To find a crystal among 9 crystals with the spinel structure with a minimum direct gap of 1.756 eV, within 0.070 eV, the candidates were calculated one by one with LDA, using CP2K. The table below gives the mean atomic mass of every candidate, which was known beforehand.

\begin{tabular}{lr}
\hline
candidate & mean atomic mass (u) \\
\hline
Ge2SiN4 & 33 \\
MgSc2S4 & 35 \\
CaIn2O4 & 48 \\
La2CdS4 & 74 \\
Sc2CdS4 & 47 \\
In2CdO4 & 58 \\
ZnAl2O4 & 26 \\
Mg2SnO4 & 33 \\
Y2CdS4 & 60 \\
\hline
\end{tabular}

In selecting candidates, I relied on the trend found earlier for crystals with the spinel structure: those with a higher mean atomic mass mostly showed a smaller minimum direct gap.

The search began with La2CdS4, which gave 0.730 eV.

To bring the value up, the search moved to a lower mean atomic mass: Y2CdS4, with 60 u, gave 0.827 eV.

The result was too low. A candidate with a lower mean atomic mass was therefore chosen, Sc2CdS4 at 47 u, and it gave 0.662 eV.

The calculation for Sc2CdS4 did not follow the rule of thumb and led away from the target, so the mean atomic mass was not the only factor. Further candidates were then tried. Since the result was too low, the next candidate was chosen with a lower mean atomic mass. This was Ge2SiN4 (33 u), which gave 1.770 eV.

This was the crystal that had been sought, and the search ended there.